**Pressure as a handle on the volume per atom of Ni3Sn2S2 (R-3m)**

The goal is a volume per atom of 15.805 Å³, within 0.050 Å³, for Ni3Sn2S2 (R-3m). The setting to adjust is the pressure, and each run uses PBEsol in the unnamed plane-wave code. Keep in mind that calculations are possible at 0, 2.5, 5 and 7.5 GPa only.

Starting at 5 GPa, the result is 15.031 Å³.

So far the result is too low, and it is known that pressure lowers the volume per atom. The search therefore continues with 0 GPa and obtains 15.806 Å³. That is close enough to 15.805 Å³ to lie within the tolerance, so the search stops after two runs.